The target is a density of 8.71 g/cm³, with a tolerance of 0.20 g/cm³, among 14 crystals of space group P6mm that contain tellurium. Each candidate is calculated in turn with PBE in the unnamed code.

Known values of mean atomic mass for all candidates are listed here.

| candidate | mean atomic mass (u) |
|---|---|
| K3TeH | 49 |
| In2SnTe2 | 121 |
| CaTeI3 | 110 |
| TeS2F2 | 46 |
| GaInTe3 | 113 |
| TiSn2Te4 | 114 |
| Sn2Bi2Te | 157 |
| ScInTeSe | 92 |
| Be3TeSe2 | 52 |
| TiSiTe4 | 98 |
| Si3Bi2Te2 | 108 |
| BiTe | 168 |
| In2TeBr4 | 97 |
| GeSb2Te4 | 118 |

Within crystals of space group P6mm that contain tellurium, earlier results point to a higher density for those with a higher mean atomic mass, in most cases. This serves as a guide in the search.

The search begins with In2SnTe2, which gives 6.21 g/cm³.

Too low. The search turns to BiTe, whose mean atomic mass of 168 u is higher, and finds 8.59 g/cm³.

With this result, the search has found its crystal.